To find the biaxial strain in the (0001) plane that gives WS2 (P6_3/mmc) a mean nearest-neighbour distance of 2.4251 Å (within 0.0010 Å), I ran tblite 0.8.0 with GFN1-xTB at several settings. The calculations can only be done at -0.8, 0, +0.8 and +1.6 %, so those are the values to pick from.

I started at +1.6 %. That gave 2.4279 Å. We are too high at this point. It is known that stretching a crystal usually moves its atoms apart. That points to +0.8 %, which gives 2.4224 Å. I could not reach 2.4251 Å. The neighbouring settings +0.8 % and +1.6 % bracket it, but both results are outside the tolerance. +0.8 % is closest, with 2.4224 Å. A straight line between them crosses the target near +1.19 %.